For VCoSi (half-Heusler), the minimum optical phonon frequency depends on the biaxial strain in the (001) plane. The aim is to find the setting that gives 303.3 cm⁻¹ within a tolerance of 0.5 cm⁻¹, and PBEsol calculations in VASP 6.6.1 are used for this. Only a limited set of settings is available for the calculations, namely -3, -2, -1 and 0 %.

A starting value of 308.7 cm⁻¹ is obtained at 0 %. The value from the first run, made at a limiting setting, is too high. The search is thus confined to one side, and −1 % is tried next, giving 306.6 cm⁻¹. Drawing a straight line through the two most recent results places the target at about −2.6 %. The calculation is carried out at −3 %, the setting closest to this, giving 298.3 cm⁻¹. From a linear estimate based on the last two results, the target should be reached near −1.8 %. The run is therefore made at −2 %, the closest setting available, and 303.1 cm⁻¹ is obtained. The target of 303.3 cm⁻¹ is thus met within the tolerance, and the search is complete after four runs.